Among 12 crystals that contain niobium, we seek one whose band gap equals 2.40 eV within 0.20 eV, evaluating the candidates one after another with HSE06 in VASP. The crystal structures used here had been relaxed beforehand with a different method, PBE. The mean atomic mass is already known for every candidate and is listed in the table below.

```
candidate,structure,mean atomic mass (u)
LiNbSO,Pmm2,37
TaNbN2,P-6,75
LiTaNbAgO6,C2,48
NbVO5,Pmc2_1,32
Li2TaNbS6,Pmc2_1,48
TaNb2VSe8,Cmmm,87
Ba2NbRuO6,P4/mmm,56
NaLiNb2O4,P-3m1,35
Y2ScNbO7,Cm,39
Sc2TaNbO8,Cmmm,41
Sr4ScNbSe8,C2/m,80
TaNbS5,Pm,62
```

Since earlier results for crystals that contain niobium show a higher mean atomic mass mostly accompanying a smaller band gap, the search among them relied on this tendency.

1. The first calculation, for NbVO5, yields 2.67 eV.
2. To bring the result down, we choose a crystal with a higher mean atomic mass, NaLiNb2O4 at 35 u, which gives 2.34 eV.

Its value matches the target of 2.40 eV within the tolerance, so this crystal is the one the search was looking for.